Our aim was to tune the strain along [0001] under uniaxial stress until the minimum direct gap of Ba2TaBiO6 (R-3) came within 0.01 eV of 2.55 eV. All runs were done in GPAW 26.7.0 with PBE. The structures we used were relaxed beforehand with a different method, PBEsol. Our choice was restricted to the settings we could actually run, which were -1, 0, +1 and +2 %.

At 0 %, the result is 2.51 eV.

The result is too low. With only one point the direction is unclear, so we checked -1 % as well: 2.47 eV.

A linear estimate based on the last two runs gives about +1.0 %. We ran +1 %, as close to that as possible, and obtained 2.55 eV.

That lies within the tolerance of the target, so no more runs are needed.